Searching crystals that contain bromine for a wanted density

The search covers 12 crystals that contain bromine. Target: a density of 3.766 g/cm³, within 0.080 g/cm³. Each run is one SevenNet-l3i5 calculation in SevenNet 0.13.0 for one candidate. For every candidate, we already know the mean atomic mass:

| candidate | mean atomic mass (u) |
|---|---|
| Na2Ge2Br3Cl3 (P-4m2) | 53.7 |
| KTlBr2 (P-3m1) | 100.8 |
| TiBrCl (P4/nmm) | 54.4 |
| K2ReBr6 (Fm-3m) | 82.6 |
| LiCuBr2 (P4/mmm) | 57.6 |
| Mg2PBr (P3m1) | 39.9 |
| Na2TaBr6 (Fm-3m) | 78.5 |
| KBr (CsCl type) | 59.5 |
| CaBr2 (rutile) | 66.6 |
| KPbBr3 (cubic perovskite) | 97.2 |
| CsBr (CsCl type) | 106.4 |
| La3Se4Br (C2/m) | 101.6 |

We use a trend from earlier results. In crystals that contain bromine, the density is mostly higher when the mean atomic mass is higher.

First candidate: CsBr. Result: 4.164 g/cm³. This is too high. So the next crystal should have a lower mean atomic mass. We take KPbBr3, with mean atomic mass 97.2 u. It gives 3.797 g/cm³. This crystal meets the target of 3.766 g/cm³. The search ends after two runs.